The task is to find, among 11 crystals that contain tantalum, one with a transverse speed of sound of 3.191 km/s, give or take 0.080 km/s. Each candidate is calculated in turn with PET-OMat-S in UPET.

Earlier calculations already give the mean nearest-neighbour distance of each candidate. The table below lists them.

| candidate | structure | mean nearest-neighbour distance (Å) |
|---|---|---|
| TaNb3N4 | P-6m2 | 2.2216 |
| Ta2Nb3 | R-3m | 2.8196 |
| Ta2NbW3C6 | Cm | 2.2219 |
| TaSi3C4 | P3m1 | 1.9288 |
| Ta2GeTe | Imm2 | 2.6882 |
| Ta8Co3Ni | P422 | 2.5636 |
| TaNb2AsP2 | Cm | 2.5578 |
| Hf3TaC4 | R-3m | 2.2874 |
| Ta6Si2B | P-62m | 2.5581 |
| TaNbCrN3 | P3m1 | 2.1296 |
| Ta5Nb5Ge6 | Cm | 2.6410 |

Among crystals that contain tantalum, a larger mean nearest-neighbour distance usually goes with a lower transverse speed of sound. The search uses this as a guide. First up is Ta2Nb3, with a result of 1.324 km/s. This is below the target. A candidate with a smaller mean nearest-neighbour distance should help, and Hf3TaC4 has one, at 2.2874 Å. Its result is 3.747 km/s. The result is too high. The next pick is TaNb2AsP2, with a larger mean nearest-neighbour distance of 2.5578 Å. It returns 3.496 km/s. This is above the target. A candidate with a larger mean nearest-neighbour distance should help, and Ta5Nb5Ge6 has one, at 2.6410 Å. Its result is 3.140 km/s. That result is close enough to the target of 3.191 km/s. The search ends with this crystal.